Calculations with PET-OMAD-S in UPET are run on one candidate at a time to find which of 10 crystals of space group P4/mmm has a mean nearest-neighbour distance of 3.4676 Å, within 0.0500 Å. Listed below is the mean atomic mass of each candidate, known beforehand.

| candidate | mean atomic mass (u) |
|---|---|
| ZnAgPt2 | 141 |
| V6Cu2CO | 46 |
| BaSr2Ti3O9 | 40 |
| NbAlPb2O6 | 63 |
| CsNaICl | 80 |
| SrCaO2 | 40 |
| BaAl2SnO6 | 41 |
| Tl3I2Br | 158 |
| TaAl6W | 66 |
| Hf2NiRu | 129 |

The choice is guided by earlier results for crystals of space group P4/mmm: where the mean atomic mass is higher, the mean nearest-neighbour distance is mostly larger too. A first calculation, for CsNaICl, gives 3.2213 Å. The result falls short, so a higher mean atomic mass is tried: Hf2NiRu, at 129 u, gives 2.7487 Å. Against the rule of thumb, Hf2NiRu lands further from the target. The mean atomic mass alone does not decide the outcome, and the search goes on. As the value is below the target, Tl3I2Br is chosen next for its higher mean atomic mass of 158 u. It yields 3.4965 Å. Target met: Tl3I2Br gives 3.4965 Å, after three runs in all.